We are given 10 crystals that contain ruthenium and need one with a degree of spin polarisation near the Fermi level of 82 %, to within 2 %. Candidates are calculated one by one using r2SCAN+rVV10 in VASP. The crystal structures used here had previously been relaxed with r2SCAN.

We start from the mean atomic mass, which is known for all candidates:

```
candidate	mean atomic mass (u)
Ru3Pb2Se2 (R-3m)	125.1
Sr2ZrRuO6 (I4/m)	46.4
BaSrRu2O6 (P4/mmm)	52.3
Sr2NbRuO6 (I4/m)	46.5
Sr2TiRuO6 (I4/m)	42.0
Ca2ZrRuO6 (P4/mmm)	36.8
Ba2ZrRuO6 (P4/mmm)	56.3
Sr2RuSnO6 (P4/mmm)	49.1
SrCaRu2O6 (Imm2)	42.6
Co3NiRu (R3m)	67.3
```

For crystals that contain ruthenium, a higher mean atomic mass mostly goes with a lower degree of spin polarisation near the Fermi level, as earlier results show. We use this to choose.

1. Starting with Sr2RuSnO6, the calculation gives a degree of spin polarisation near the Fermi level of 92 %.
2. To bring the value down, Ba2ZrRuO6 is calculated (mean atomic mass 56.3 u, higher): 83 %.

Since this crystal meets the target, the search is complete after two runs.